We want to find the biaxial strain in the (0001) plane at which Pb2TeS (R-3m) has a mean nearest-neighbour distance of 3.106 Å, to within 0.003 Å, using PBE calculations in Quantum ESPRESSO 7.5. Calculations are available only at the following settings: -1.5, 0, +1.5 and +3 %.

The search opens with a run at 0 %, which gives 3.089 Å. With the result too low, we can rely on a simple physical fact: stretching a crystal usually moves its atoms apart. The setting that this suggests next is +1.5 %, and it gives 3.106 Å. This is within the tolerance, so the search ends here after two runs.